At which strain along [0001] under uniaxial stress does the maximum zone-centre phonon frequency without LO shift of Sr3V2O8 (R-3m) reach 878.9 cm⁻¹, within 2.0 cm⁻¹? This section answers the question with PBEsol calculations in the unnamed plane-wave code. Calculations are available only at -1.2, 0, +1.2 and +2.4 %.

At 0 %, the starting point, the value is 888.8 cm⁻¹. Since the result is too high and its dependence on the setting is not yet known, a second run follows at -1.2 %. It yields 900.1 cm⁻¹. From a linear estimate through the last two points, the target lies at about +1.1 %. The next run therefore uses +1.2 % and gives 878.4 cm⁻¹. This meets the target 878.9 cm⁻¹ within the tolerance, and no further run is needed.